**Elastic constant C12 across crystals of the CsCl type: finding a match to the target**

Here 8 crystals of the CsCl type are screened for an elastic constant C12 of 23.98 GPa, with a tolerance of 2.00 GPa, by calculating one candidate after the other with LDA in SIESTA.

Here are the values of volume per atom for the candidates, all from earlier calculations:

<table>
<tr><th>candidate</th><th>volume per atom (Å³)</th></tr>
<tr><td>ZnIr</td><td>13.1</td></tr>
<tr><td>InNi</td><td>14.5</td></tr>
<tr><td>AlRh</td><td>12.9</td></tr>
<tr><td>AlPd</td><td>13.8</td></tr>
<tr><td>LiMg</td><td>19.0</td></tr>
<tr><td>MnNi</td><td>11.3</td></tr>
<tr><td>ZnCo</td><td>10.9</td></tr>
<tr><td>AlNi</td><td>11.4</td></tr>
</table>

For crystals of the CsCl type, earlier results show that the elastic constant C12 is mostly lower where the volume per atom is larger, so the search follows that trend. First up is ZnCo, with a result of 190.96 GPa. As the result lies above the target, the search continues with LiMg, where the volume per atom is larger at 19.0 Å³, and obtains 24.08 GPa. This is the one we were after, which ends the search after two runs.